Goal: among 9 crystals of space group I4/mmm, one with a mean nearest-neighbour distance of 2.704 Å, within 0.030 Å. I run MACE-MPA-0 in MACE on the candidates one after the other. Candidates with their mean atomic mass, known in advance:

| candidate | mean atomic mass (u) |
|---|---|
| ZrNb2CN2 | 52.8 |
| GdC2 | 60.4 |
| K2Na2I2O | 56.3 |
| Cr4FeRu3N2 | 59.5 |
| CaSe2 | 66.0 |
| SrPd2Ge2 | 89.1 |
| NbSb5O6 | 66.5 |
| V4Pd5 | 81.8 |
| CaLi2Ta2O7 | 44.0 |

For crystals of space group I4/mmm, earlier results suggest that when the mean atomic mass is higher, the mean nearest-neighbour distance is mostly larger as well. That guides my next pick.

Starting with NbSb5O6, I get a mean nearest-neighbour distance of 2.234 Å. To bring the value up I chose V4Pd5, whose mean atomic mass of 81.8 u is higher. Its result is 2.685 Å. This is within tolerance, so the search ends here after two runs.